This section determines the biaxial strain in the (001) plane that brings the volume per atom of CdF2 (fluorite) to 13.396 Å³, to within 0.020 Å³, using r2SCAN as implemented in GPAW. Calculations are available only at the settings 0, +0.8, +1.6 and +2.4 %.

The first run, at 0 %, gives 13.014 Å³. At this stage the value was too low. It is known that stretching a crystal usually gives it more volume. The search therefore turned to +1.6 %, and the result was 13.273 Å³. A straight line through the last two runs reaches the target at about +2.36 %. The nearest available setting is +2.4 %, which gives 13.408 Å³. This meets the target of 13.396 Å³ within the tolerance, and the search concludes after three runs.

All of the runs described so far are collected in the following table in the order in which they were made.

| strain (%) | volume per atom (Å³) |
|---|---|
| 0 | 13.014 |
| 1.6 | 13.273 |
| 2.4 | 13.408 |